# Among crystals of two elements, one crystal with the wanted density

This search covers 12 crystals of two elements. The target is a density of 7.53 g/cm³, within 0.20 g/cm³, calculated with LDA in SIESTA 5.4.2 for one candidate at a time.

The table below gives the known mean atomic mass of every candidate.

```
candidate  structure  mean atomic mass (u)
LiIn7          P-6m2                 101.3
NbV3          P4/mmm                  61.4
CdTe        wurtzite                 120.0
CrN          WC type                  33.0
Pb2O3           Cmcm                  92.5
SnS2           I-42d                  60.9
AlW3           Pm-3n                 144.6
FeSe2           Pnnm                  71.3
Ag4Ru           I4/m                 106.5
CuO         P4_2/mmc                  39.8
NiRu2         P4/nmm                  86.9
Ti3Ir          Pm-3n                  84.0
```

Within crystals of two elements, earlier data show that crystals with a higher mean atomic mass mostly also have a higher density. This is used to direct the search.

The search begins with NiRu2. Its density is calculated as 11.82 g/cm³. The result exceeds the target, so the search turns to a lower mean atomic mass. With CuO, whose mean atomic mass is 39.8 u, the value is 6.38 g/cm³. A straight line through the last two results puts the target at a mean atomic mass of about 49.8 u. Of the candidates left, SnS2 comes nearest (60.9 u), and it gives 3.99 g/cm³. The result for SnS2 moved away from the target, contrary to the rule of thumb. The mean atomic mass therefore does not decide the matter alone. The search continues. As the value is below the target, Ti3Ir is tried next, having a higher mean atomic mass (84.0 u). It yields 9.43 g/cm³. From a straight line through the last two points, a mean atomic mass of about 75.9 u is expected to meet the target. FeSe2 comes closest at 71.3 u and gives 7.42 g/cm³. This matches the target of 7.53 g/cm³ within the tolerance, so the search is complete.